The lattice parameter c of InSbS4 (Cmmm) as a function of pressure, and where it hits the target

The aim is to find the pressure at which InSbS4 (Cmmm) has a lattice parameter c of 3.8329 Å, to within 0.0020 Å. The runs use PBEsol in the unnamed plane-wave code. The settings available for the runs are 0, 2, 4, 6 and 8 GPa, and no others.

At 0 GPa, the first result is 3.8398 Å.

The current value is too high. From physics, pressure usually shortens the lattice parameters. That points us to 2 GPa, and the run gives 3.8324 Å.

The value lies within the tolerance of the target, so no further runs are needed.